## Finding the pressure that sets the band gap of NaMgHBr2 (Pmmm)

At which pressure does the band gap of NaMgHBr2 (Pmmm) reach 5.790 eV, within 0.008 eV? Calculations with G0W0@PBE in ABINIT answer this. Relaxation of the structures was done earlier, with PBEsol. Only the values 0, 0.5, 1, 1.5 and 2 GPa can be sampled in the calculations.

The search begins at 0 GPa, which gives 5.672 eV. Run one used the outermost setting, and the value came out too low. The remaining settings are all on one side. The search moved to 0.5 GPa. This run gave 5.713 eV. From a straight line through the last two points, the target lies at about 1.44 GPa. The run at 1.5 GPa gives 5.792 eV. At 1.5 GPa, the value is 5.792 eV. This meets the target of 5.790 eV. The search took three runs.